### A search for a set mean nearest-neighbour distance across crystals of space group Fmmm

Among 9 crystals of space group Fmmm, we look for one whose mean nearest-neighbour distance equals 2.6625 Å within 0.0200 Å. CP2K 2026.2 calculates the mean nearest-neighbour distance at the optB88-vdW level for one candidate at a time.

The following table gives the mean atomic mass of every candidate.

```
candidate    mean atomic mass (u)
CsAlTeSe                     91.6
Cd3Br2Cl2F2                  67.3
C                            12.0
GaTlTeS                     108.4
GaAuTeS                     106.6
Cs2Pt3S4                    108.8
Te2S                         95.8
Cs2Pd3S4                     79.3
GaInTeS                      86.1
```

Within crystals of space group Fmmm, a higher mean atomic mass mostly means a larger mean nearest-neighbour distance, as earlier results show. This trend steers the selection.

Starting with Te2S, we obtain 2.7994 Å.

The result exceeds the target. We move to a lower mean atomic mass and take GaInTeS (86.1 u), which yields 2.8285 Å.

The value for GaInTeS goes the wrong way despite its mean atomic mass. The rule of thumb has limits, and the search carries on. To bring the value down, we pick a crystal with a lower mean atomic mass, Cs2Pd3S4 at 79.3 u. It gives 2.6673 Å.

Cs2Pd3S4 lands at 2.6673 Å, within tolerance, and ends the search after three runs.